The question is which biaxial strain in the (0001) plane brings the band gap of MoS2 (P6_3/mmc) to 0.768 eV, within 0.005 eV. It is answered with PW91 in FLEUR. The crystal structures were relaxed with PBE+D3(BJ) before these calculations. The data set covers -1, 0, +1 and +2 % and no other settings.

At 0 %, the first run gives 0.758 eV.

This is below the target, and the direction is not yet known. The next run is at −1 % and gives 0.782 eV.

No setting meets the target. −1 % and 0 % are neighbours, and the target of 0.768 eV lies between their results. Neither result is within the tolerance. The closest is 0 %, with 0.758 eV. A straight line between the two results reaches 0.768 eV at about −0.4 %.